We searched for the pressure that brings the density of VPt (Pmma) to 15.037 g/cm³ within 0.030 g/cm³, using mBEEF in VASP. No setting other than 0, 2.5, 5 and 10 GPa can be run.

The first run, at 0 GPa, gives 14.945 g/cm³. Because pressure raises the density, a result that is too low points to 5 GPa. That run gives 15.233 g/cm³. A linear estimate from the last two runs puts the target at about 1.6 GPa, so we run the closest setting, 2.5 GPa, and get 15.099 g/cm³. Neither 0 GPa nor 2.5 GPa, which are neighbours among the available settings, gives a result within tolerance, although 15.037 g/cm³ lies between the two. The nearest result is 15.099 g/cm³, from 2.5 GPa. Interpolating linearly gives about 1.5 GPa.

In order of execution, the runs were as follows.

| pressure (GPa) | density (g/cm³) |
|---|---|
| 0 | 14.945 |
| 5 | 15.233 |
| 2.5 | 15.099 |